# InAs (zinc blende): finding the share of As replaced by P that gives a chosen transverse speed of sound

Goal: find the share of As replaced by P at which InAs (zinc blende) has a transverse speed of sound of 1.53 km/s (±0.04 km/s). All runs used GFN1-xTB in tblite 0.8.0. Runs are only available at 0, 25, 50, 75 and 100 %.

The first run, at 50 %, gives 1.80 km/s. That is too high, and one run doesn't tell which way to go, so I tried 75 %: 2.02 km/s.

A linear estimate from the last two runs points to about 19 %, so I ran the nearest setting, 25 %: 1.53 km/s. That is within the tolerance, so the search stops here.

For reference, here are all the runs in the order they were made.

```
share replaced (%)  transverse speed of sound (km/s)
50                                              1.80
75                                              2.02
25                                              1.53
```